## Target mean nearest-neighbour distance: a search across crystals of space group Cmmm

To find which of 8 crystals of space group Cmmm has a mean nearest-neighbour distance of 2.9349 Å within 0.0300 Å, I calculated the candidates one by one with optB88-vdW in Quantum ESPRESSO. The mean atomic mass of each candidate is already known and is listed in the following table.

| candidate | mean atomic mass (u) |
|---|---|
| ZnAu3 | 164.1 |
| NbAg | 100.4 |
| AgW | 145.9 |
| AgMo | 101.9 |
| CuAu3 | 163.6 |
| Ge3PbO8 | 46.1 |
| AgAu3 | 174.7 |
| Sn3PbO8 | 57.6 |

Among crystals of space group Cmmm, a higher mean atomic mass has mostly gone with a larger mean nearest-neighbour distance in earlier results, and I chose candidates accordingly. The mean nearest-neighbour distance of Ge3PbO8, the first candidate, is 1.9252 Å. Because this is too low, I picked AgAu3 next, with a higher mean atomic mass (174.7 u). The calculation yields 2.9279 Å. That is within the tolerance of the target, and I stopped the search at this crystal.